Calculations with PBEsol in VASP 6.6.1 are used to determine the strain along [010] under uniaxial stress at which the density of NaLiW2O4 (C2/m) equals 9.55 g/cm³, within 0.01 g/cm³. It is assumed that runs are possible at 0, +1.5, +3 and +4.5 % and at no other settings.

The first run, at 0 %, gives 9.62 g/cm³. The next setting is fixed by the observation that stretching a crystal usually lowers its density. As the present value is too high, the run is made at +1.5 %. It gives 9.55 g/cm³. This is within the tolerance, and the search is ended.